The question is at which biaxial strain in the (001) plane the volume per atom of SiGeSn2 (P-4m2) reaches 28.6 Å³, within 0.1 Å³. Calculations with r2SCAN in GPAW are used to answer it. Calculations could be carried out only at the following settings: 0, +1.2, +2.4 and +3.6 %.

A first calculation was made at 0 %. It gave 27.9 Å³. The present result is too low, and because stretching a crystal usually gives it more volume, the appropriate side of the range is clear. The next run, at +2.4 %, returned 28.6 Å³. This result falls within the accepted tolerance around the target of 28.6 Å³. No further setting was tested.